Goal: find one of 8 crystals of space group Cmmm with a mean nearest-neighbour distance of 3.17 Å, within 0.04 Å. Candidates are calculated one by one with PBE+D3(BJ) in CP2K.

Known mean atomic mass of each candidate:

```
candidate  mean atomic mass (u)
LaAl2                      64.3
Te                        127.6
K2BiSbF12                  39.8
AuBiF4                     80.3
AuBiCl4                    91.3
AuBiBr4                   120.9
AuBiH4                     68.3
LaBi2                     185.6
```

Earlier results for crystals of space group Cmmm show that those with a higher mean atomic mass mostly have a larger mean nearest-neighbour distance. This guides the choice.

1. First candidate: AuBiF4. Result: 2.32 Å.
2. This falls short. The next candidate, Te, has a higher mean atomic mass of 127.6 u. Its result is 3.16 Å.

This is the one that was looked for. The search stops after two runs.